# The Debye temperature of crystals of three elements and the search for a prescribed value

The following question is considered: which of 11 crystals of three elements has a Debye temperature of 451 K, within 20 K? The Debye temperature is obtained with PBEsol in VASP, one candidate after another.

The table below lists the mean nearest-neighbour distance of the candidates, as obtained in earlier calculations.

```
candidate,structure,mean nearest-neighbour distance (Å)
V2SnC,P6_3/mmc,2.24
ZrNi2Si2,I4/mmm,2.37
ZrTi2B6,R-3m,1.98
ZrNbO4,P-4m2,2.06
Mg8Si3Sn,Pm-3m,2.77
CsYSe2,R-3m,3.04
YSc4N5,I4/m,2.21
AlInAs2,P-4m2,2.51
InAlN2,R3m,1.95
TaNb3B4,Pm-3m,2.29
AlNi2Cu,P4/mmm,2.48
```

The choice is guided by a trend seen in earlier results for crystals of three elements: among them, a larger mean nearest-neighbour distance mostly goes with a lower Debye temperature.

1. A value of 816 K results for YSc4N5, the first candidate.
2. Since the value exceeds the target, a candidate with a larger mean nearest-neighbour distance is chosen, namely Mg8Si3Sn (2.77 Å). The calculation yields 464 K.

This crystal meets the target of 451 K within the tolerance and is thus the one that was sought. The search required two runs.